# Adjusting biaxial strain in its plane to reach a chosen mean nearest-neighbour distance in GeAsSe (single layer)

Using UPET 0.3.1 with PET-MAD-S 1.6+D3(BJ), the search determines the biaxial strain in its plane at which the mean nearest-neighbour distance of GeAsSe (single layer) equals 2.396 Å, within a tolerance of 0.001 Å. Runs are possible only at the following settings: 0, +1, +2 and +3 %.

Starting at 0 %, the workflow obtains 2.390 Å. The latest result is too low. The next setting is taken from the side indicated by the fact that stretching a crystal usually moves its atoms apart, so the search proceeds to +2 %, where the value is 2.399 Å.

The linear estimate from the last two runs is about +1.3 %. Taking the nearest available setting, +1 %, the calculation gives 2.396 Å. Since the result falls inside the tolerance, the search is complete after three runs.